Selection from crystals that contain aluminium for a given Debye temperature

Goal: among 9 crystals that contain aluminium, one with a Debye temperature of 502.39 K, within 9.00 K. Candidates run one by one with PET-OMAD-S in UPET 0.3.1.

Each candidate with its known mean atomic mass:

| candidate | mean atomic mass (u) |
|---|---|
| AlAgTe2 (I-42d) | 98 |
| AlRu2Mo (Heusler) | 81 |
| Al3Pt2 (P-3m1) | 94 |
| Ti3Ta2Al11 (P4mm) | 50 |
| AlGa2As3 (P3m1) | 65 |
| Ta3Al (Pm-3n) | 142 |
| Sc3AlO (Pm-3m) | 36 |
| AlWN2 (P3m1) | 60 |
| TaNbAl6 (Cmmm) | 54 |

For crystals that contain aluminium, earlier results link a higher mean atomic mass mostly to a lower Debye temperature, which guides the next choice.

The first candidate, Al3Pt2, gives 368.69 K. The value lies below the target, and a candidate with a lower mean atomic mass is taken: AlWN2 (60 u), which gives 483.83 K. By a straight line through the last two points, the target lies near 55 u in mean atomic mass. TaNbAl6 (54 u) is nearest and gives 508.15 K. This crystal meets the target of 502.39 K within tolerance. Search ends.